The aim is to find the biaxial strain in the (001) plane at which BeTe (zinc blende) has a density of 5.29 g/cm³, to within 0.01 g/cm³. Calculations were carried out with GFN1-xTB in tblite 0.8.0. Only the following settings can be computed: -1.6, -0.8, 0, +0.8 and +1.6 %.

At +1.6 %, the initial calculation yields 5.20 g/cm³. So far the value is too low. It is known that stretching a crystal usually lowers its density. The search therefore continues with +0.8 %, and the result is 5.25 g/cm³. A straight line through the last two runs reaches the target at about +0.16 %. The nearest available setting, 0 %, gives 5.30 g/cm³. This value meets the target within the tolerance, and the search is therefore complete.